The ionisation energy of films that contain fluorine compared with a target value

A crystal with an ionisation energy of 9.3 eV, to within 0.2 eV, is to be found among 12 films that contain fluorine. Each candidate is calculated in turn with PBE0@PBE in GPAW 26.7.0. Relaxation of the crystal structures had been carried out with PBEsol in advance.

Values of the band gap from earlier calculations are given below for all candidates.

| candidate | crystal structure | film | band gap (eV) |
|---|---|---|---|
| BaCaF4(11-20) | R-3m | 6.2 Å | 7.9 |
| CdF2(110) | fluorite | 15.2 Å | 5.8 |
| CsReN2F2(001) | C2/c | 12.2 Å | 3.2 |
| NaMgF3(100) | Pnma | 11.0 Å | 8.9 |
| YF3(10-10) | P-3m1 | 17.0 Å | 10.2 |
| Ba2HF3(11-20) | R3m | 8.7 Å | 4.8 |
| SrF2(001) | Pnma | 11.1 Å | 8.8 |
| K2SiF6(110) | Fm-3m | 11.5 Å | 9.8 |
| SnF2(001) | P4_12_12 | 8.2 Å | 5.3 |
| ZnCdF4(100) | Cmmm | 13.9 Å | 5.4 |
| SrCaF4(101) | P4/mmm | 12.9 Å | 9.2 |
| Si3F(111) | – | 9 Å, H-capped, F at the surface | 2.1 |

For films that contain fluorine, earlier results indicate that the band gap and the ionisation energy mostly rise together. Candidates were therefore chosen on this basis.

The search begins with YF3(10-10), which gives 11.2 eV.

The last value lies above the target. Moving to a smaller band gap, BaCaF4(11-20) (7.9 eV) is calculated, and 8.4 eV is obtained.

The straight line through the two latest results indicates a band gap of about 8.6 eV. Among those left, SrF2(001), at 8.8 eV, is nearest. It yields 9.4 eV.

The target 9.3 eV is thereby met, so this crystal was taken as the one looked for.